The question here is which of 12 crystals of four elements has a volume per atom of 30.867 Å³, to within 0.600 Å³. I calculated the volume per atom of the candidates one after another with PET-OMat-S+D3(BJ), using UPET. The mean atomic mass of each candidate is already known and is listed in the table below.

```
candidate           mean atomic mass (u)
AlGaIn2As4 (P-4m2)                  78.3
WMo2Se3S3 (Cm)                      78.8
Ga3TlGe4Te4 (Cm)                   101.2
InCuSeS (P1)                        72.3
AlIn3AsN3 (Pm)                      61.0
Zr3Si6Ge3N16 (P1)                   31.6
ScAsTeSe2 (R3m)                     81.1
In2BAs2P (I-4m2)                    70.2
Al2GaIn2N5 (Cm)                     42.3
TiPtSnSe6 (Cm)                      92.8
AlGaInSb3 (P3m1)                    96.1
ZrHf3Se4S4 (P3m1)                   89.2
```

Within crystals of four elements, earlier calculations show that the volume per atom mostly rises together with the mean atomic mass, such that a higher mean atomic mass means a larger volume per atom. The search followed this trend.

My first calculation was for Zr3Si6Ge3N16, giving 12.373 Å³.

With the result too low, I selected AlGaInSb3, which has a higher mean atomic mass of 96.1 u. It yielded 30.929 Å³.

The crystal thus meets the criterion, and the search was complete after two runs.